Which of the crystals that contain tin has the wanted minimum direct gap?

We have 13 crystals that contain tin and want one with a minimum direct gap of 0.379 eV, within 0.040 eV. The minimum direct gap is calculated for one candidate at a time, with PBE using GPAW. The table below lists the formation energy of each candidate, taken from earlier calculations.

```
candidate           formation energy (eV/atom)
SnSiO4 (C222_1)                          -2.00
SnPb2SeS2 (Cm)                           -0.50
SiGe2SnO8 (Cmm2)                         -1.78
SiGeSn2O8 (Pm)                           -1.76
Cs2SnPbI6 (P4/mmm)                       -1.11
Si7Sn (Pm)                                0.07
TiSn3S8 (R-3m)                           -0.57
Na2SnTeO6 (R-3)                          -1.45
Zr2NiPtSn2 (R3m)                         -0.85
HfPt2SnS8 (C2/m)                         -0.62
SiSn (zinc blende)                        0.15
SiGe2SnS5 (Cm)                           -0.27
HgSnPb4Se6 (P-3m1)                       -0.45
```

Among crystals that contain tin, earlier results show a general pattern: where the formation energy is higher, the minimum direct gap is mostly smaller. This helps guide the search.

1. We begin with TiSn3S8. Its minimum direct gap comes out as 0.606 eV.
2. Too high. SiGe2SnS5, with a higher formation energy of -0.27 eV/atom, comes next. It yields 1.097 eV.
3. Contrary to the rule of thumb, SiGe2SnS5 takes us further from the target. This shows that the formation energy is not the only thing that matters, and we go on. Next is SiSn, whose formation energy of 0.15 eV/atom is higher. Its result is 0.397 eV.

Since the result lies within the tolerance of the target, this is the crystal we were searching for.